Sought: a crystal among 10 crystals that contain phosphorus whose band gap is 0.926 eV, within 0.070 eV. The band gap is obtained with LAK in VASP, for one candidate at a time. The crystal structures had been relaxed with r2SCAN before these calculations. The candidates are listed below together with their known mean atomic mass.

| candidate | mean atomic mass (u) |
|---|---|
| Al3GaInP5 (R3m) | 42.0 |
| TaNbP2 (P3m1) | 84.0 |
| PtSi3P2 (P1) | 56.9 |
| Sr2BiSb2P (Imma) | 109.8 |
| TaNb3AsP3 (Cm) | 78.4 |
| MgZn3P2S (P4/mmm) | 44.9 |
| AlGaIn2P4 (R3m) | 56.3 |
| Al3AsPN (Imm2) | 33.5 |
| BaHg2AsP (P4mm) | 128.9 |
| Al2B3P2N3 (Cm) | 19.0 |

Among crystals that contain phosphorus, a higher mean atomic mass has mostly been found together with a smaller band gap in earlier results, and the selection was guided accordingly. The calculation for the first candidate, TaNb3AsP3, yields 0.000 eV. With the result too low, Al3AsPN is taken next, as its mean atomic mass of 33.5 u is lower. It gives 1.108 eV. The straight line through the two latest results indicates a mean atomic mass of about 40.9 u. Among those left, Al3GaInP5, at 42.0 u, is nearest. It yields 1.868 eV. For Al3GaInP5, the value moves away from the target, which shows that the mean atomic mass is not the only factor. The search is continued nonetheless. Since the value is too high, a candidate with a higher mean atomic mass is chosen. PtSi3P2 (56.9 u) gives 0.948 eV. The target of 0.926 eV is matched within the tolerance by this crystal, and the search was closed after four runs.